**Selection among crystals of space group P6/mmm by degree of spin polarisation near the Fermi level**

The search covers 12 crystals of space group P6/mmm. Target: a degree of spin polarisation near the Fermi level of 24.2 %, tolerance 3.0 %. Each candidate is calculated separately with PBEsol in Quantum ESPRESSO.

Candidate volumes per atom from earlier calculations are tabulated below.

| candidate | volume per atom (Å³) |
|---|---|
| FeSn | 17.2 |
| YIn2Ru3 | 18.8 |
| CoSb | 16.5 |
| LaCo5 | 13.9 |
| YRu3Pb2 | 19.9 |
| Ni | 10.6 |
| CdCo | 16.6 |
| ScCo5 | 12.4 |
| YCo5 | 13.1 |
| CrP2 | 12.6 |
| TiGa2 | 15.2 |
| YRu3Sn2 | 19.0 |

Earlier results for crystals of space group P6/mmm show that a larger volume per atom mostly goes with a lower degree of spin polarisation near the Fermi level. This guides the choice among crystals of space group P6/mmm. Candidate 1: YRu3Pb2. Result: 10.7 %. The last value is too low. Moving to a smaller volume per atom, the next candidate is YIn2Ru3, with 18.8 Å³. It gives 19.9 %. Since the value falls short of the target, FeSn is chosen next for its smaller volume per atom of 17.2 Å³. Result: 22.2 %. This crystal is the one sought. The search is complete.